# Linear thermal expansion coefficient at 300 K of SrAlSiH (P3m1) against share of Sr replaced by Ba, aiming for a target value

We want the share of Sr replaced by Ba that brings the linear thermal expansion coefficient at 300 K of SrAlSiH (P3m1) to 12.46 ×10⁻⁶/K, give or take 0.08 ×10⁻⁶/K. Calculations with PBEsol, run in VASP, are used to find it. For reference, the available settings are 0, 33.3, 66.7 and 100 %, and no others.

At 0 % the calculation returns 12.99 ×10⁻⁶/K. Value too high on the first run, at the limit of the range. With only one side left to try, 66.7 % is the obvious next step. It returns 11.92 ×10⁻⁶/K. On a straight line through the last two results, the target would lie at about 33 %. The nearest setting to hand is 33.3 %. It gives 12.47 ×10⁻⁶/K. That is within the tolerance of the target, so the search stops here after three runs.